Among 10 crystals that contain chlorine, which one has a minimum direct gap of 6.156 eV, to within 0.200 eV? Each candidate is calculated in turn with LDA (VWN), using FLEUR MaX-R8.1. Structural relaxation was done beforehand, with r2SCAN+D3(BJ). The mean atomic mass needs no calculation, as it is known for all candidates. It is shown in the table below.

```
candidate,mean atomic mass (u)
MgCl2 (Pmma),31.7
La2GeCl2 (R-3m),84.3
Zn3CdCl8 (R-3m),49.3
AlCl3 (C2/m),33.3
AuCl3 (P2_1/c),75.8
HgCl (I4/mmm),118.0
Hg2ICl (I4mm),140.9
LiBiSCl2 (Cmcm),63.8
BeCl2 (CdI2 type),26.6
CuBiSCl2 (Cmcm),75.1
```

Previous work on crystals that contain chlorine shows that a higher mean atomic mass mostly comes with a smaller minimum direct gap, which gives us a sensible order in which to try the candidates.

The first candidate is HgCl, whose minimum direct gap comes out at 2.905 eV. The result is below the target, so we move to a crystal with a lower mean atomic mass. We choose Zn3CdCl8 (49.3 u), which gives 3.666 eV. This is too low, so the next candidate should have a lower mean atomic mass: BeCl2, with 26.6 u. It gives 6.069 eV. BeCl2 meets the target with 6.069 eV, after three runs.